My goal was to find, among 10 crystals of space group P-1, one whose minimum direct gap comes to 5.51 eV within 0.20 eV. I ran PBE calculations in Quantum ESPRESSO 7.5 for one candidate at a time.

The table below lists the mean nearest-neighbour distance of each candidate, which I took from earlier calculations.

```
candidate,mean nearest-neighbour distance (Å)
Li2BiSbF12,1.990
Al2SiO5,1.734
Sc8AlInN10,2.200
ZnCdPt2F12,1.990
MnP4,2.217
MnAlO3,1.876
AlPbH2O2F3,1.491
RuP4,2.225
Li2BiAsF12,1.920
YSc8InN10,2.225
```

Among crystals of space group P-1, a larger mean nearest-neighbour distance has mostly gone with a smaller minimum direct gap in earlier results. I let that steer which candidate to try.

1. I began with Sc8AlInN10 and found a minimum direct gap of 1.12 eV.
2. Too low. Next I took Al2SiO5, whose mean nearest-neighbour distance is smaller (1.734 Å), and got 5.49 eV.

So this is the crystal I was looking for, and I stopped after two runs.